Question: at which biaxial strain in the (0001) plane does the band gap of W2Mo2Se7S (P3m1) reach 0.586 eV, within 0.004 eV? Answered with optB88-vdW calculations in CP2K. The crystal structures had been relaxed with PBE+D3(BJ) before these calculations. The available settings are -2.4, -1.6, -0.8 and 0 %, and no runs can be made at other values.

The first run, at −0.8 %, gives 0.556 eV.

This is too low, but one point gives no direction. Trying −1.6 %, which gives 0.584 eV. That is near enough to 0.586 eV, so the search ends after two runs.